# Setting the density of ZrH2 (I4/mmm) by adjusting the pressure

This page records a search for the pressure at which the density of ZrH2 (I4/mmm) comes to 6.245 g/cm³, with a tolerance of 0.020 g/cm³. All runs use PBEsol in Quantum ESPRESSO. Only the settings 0, 4, 8 and 12 GPa are available for runs.

We start at 0 GPa, which gives 5.791 g/cm³. As pressure raises the density, and the result so far is too low, 4 GPa is tried next. It yields 5.952 g/cm³. A straight line through the last two runs reaches the target at about 11.3 GPa. The nearest available setting is 12 GPa, which gives 6.245 g/cm³. That is within the tolerance, and the search is complete.

Summary of runs, earliest first:

| pressure (GPa) | density (g/cm³) |
|---|---|
| 0 | 5.791 |
| 4 | 5.952 |
| 12 | 6.245 |